Rh (fcc): reaching a target shortest interatomic distance by varying the biaxial strain in the plane normal to [001]

For Rh (fcc), we look for the biaxial strain in the plane normal to [001] that brings the shortest interatomic distance to 2.641 Å, allowing a tolerance of 0.002 Å. Each run is a PBE calculation in the unnamed code. Only the following settings can be computed: -2.52, -2.33, 0, +0.69 and +1.14 %.

A first run at -2.33 % gives a value of 2.647 Å.

The result is too high. Physics helps with the next choice here: stretching a crystal usually moves its atoms apart. Following this, we move to -2.52 %, which gives 2.642 Å. That lies close enough to the target of 2.641 Å, and the search is complete after two runs.